# Dependence of the volume per atom of GaIn2P3 (Cm) on biaxial strain in the (001) plane

We sought the biaxial strain in the (001) plane at which the volume per atom of GaIn2P3 (Cm) reaches 22.60 Å³ within 0.02 Å³, using LDA calculations in CP2K 2026.2. Calculations are available only at the following settings: -1.5, -1, -0.5 and 0 %.

The first setting, 0 %, gives a value of 23.08 Å³. Because stretching a crystal usually gives it more volume, a value that is too high indicates on which side the target lies. The next run was therefore made at −1 % and yielded 22.76 Å³. A linear estimate from the last two results places the target near −1.50 %. At the closest available setting, −1.5 %, we obtain 22.59 Å³. This agrees with the target of 22.60 Å³ within the tolerance, and the search ends after three runs.